Finding the biaxial strain in the (001) plane that gives Ag8SnSe6 (Pmn2_1) a target density

At which biaxial strain in the (001) plane does the density of Ag8SnSe6 (Pmn2_1) come to 6.804 g/cm³, within 0.010 g/cm³? To answer this, r2SCAN calculations are run in VASP 6.6.1 at several settings. No run can be made at settings other than -1.5, 0, +1.5 and +3 %.

The search starts at 0 %, where the result is 6.936 g/cm³.

The current result is too high. Since stretching a crystal usually lowers its density, the next setting is chosen on the side that corrects this, which is +3 %. It gives 6.804 g/cm³. That is close enough to the target of 6.804 g/cm³, and the search stops after two runs.